Aim: find the shear strain between [110] and [001] at which BeTe (zinc blende) has a mean nearest-neighbour distance of 2.4295 Å (tolerance 0.0030 Å). Method: r2SCAN, run in the unnamed code. Only 0, +2.25, +4.5 and +6.75 % can be run, and nothing else is available.

At 0 % the result is 2.4496 Å. An end setting was used first and its value is too high. Only one side is left to search, and +2.25 % comes next, with 2.4356 Å. Moving on in the same direction to +4.5 %, since the last step fell short, gives 2.4218 Å. Search ended without a match. The target (2.4295 Å) falls between the results for +2.25 % and +4.5 %, which are adjacent settings, yet both are outside tolerance. +2.25 % comes nearest with 2.4356 Å. Linear interpolation puts the target at roughly +3.2 %.